Selection of a crystal by minimum direct gap from crystals that contain tellurium

The task was to identify which of 8 crystals that contain tellurium has a minimum direct gap of 1.82 eV within 0.07 eV. The minimum direct gap was computed successively for individual candidates with HSEsol in VASP 6.6.1. Structural relaxation had been carried out beforehand using PBE.

Below, each candidate is listed together with its known mean atomic mass.

\begin{tabular}{lrr}
\hline
candidate & structure & mean atomic mass (u) \\
\hline
CdPbTeSe & P3m1 & 131.55 \\
Mg6Te2SeS3 & P31m & 48.02 \\
Zn2Cd2TeS3 & P3m1 & 72.42 \\
Zn4Te3Se & P3m1 & 90.41 \\
NaTeH6O6F & R3 & 18.11 \\
Cd6Te2SeS3 & P31m & 92.07 \\
Mg4Te3Se & Cm & 69.87 \\
AlCuTe2 & I-42d & 86.43 \\
\hline
\end{tabular}

The choice of candidates was guided by earlier results for crystals that contain tellurium, in which a higher mean atomic mass mostly goes with a smaller minimum direct gap. The search started with Mg6Te2SeS3, whose minimum direct gap comes out as 2.71 eV. The value lies above the target. The next candidate, Mg4Te3Se, has a higher mean atomic mass of 69.87 u and gives 2.71 eV. With the value above the target, the search moved to Zn4Te3Se, a crystal with a higher mean atomic mass (90.41 u), which gives 1.40 eV. Fitting a straight line to the last two points, the target corresponds to a mean atomic mass near 83.82 u. AlCuTe2, at 86.43 u, is the nearest candidate left and yields 1.87 eV. The result lies within the tolerance, and this crystal is therefore the one sought.